For ZrHfO4 (P-4m2), the aim was to find the biaxial strain in the (001) plane at which the band gap came to 4.23 eV, to within 0.02 eV. This was done by calculations with PBEsol, using VASP 6.6.1. No settings other than -1.2, 0, +1.2 and +2.4 % could be used for the runs.

The value obtained in the first run, at +2.4 %, was 3.72 eV. The opening run sat at the limit of the available settings and fell short of the target. With every remaining setting lying on one side, 0 % followed and gave 4.22 eV. Since the value was within the tolerance, the search concluded, having required two runs in all.